# Finding the strain along [111] under uniaxial stress at which Co3Au (Cu3Au type) has a given density

We want the density of Co3Au (Cu3Au type) to be 12.166 g/cm³, within 0.020 g/cm³. The question is which strain along [111] under uniaxial stress gives this. Calculations with PET-OMat-S in UPET answer it. The allowed settings are 0, +1.5, +3 and +4.5 %. We cannot run a calculation at any other setting.

Start with 0 %. The calculation returns 12.256 g/cm³. We have a value that is too high. It is known that stretching a crystal usually lowers its density. This points to +1.5 % as the next setting. That run gives 12.155 g/cm³. The result lies within the tolerance. We are done after two runs. The exact target of 12.166 g/cm³ would lie at about +1.34 %, by interpolation between the runs.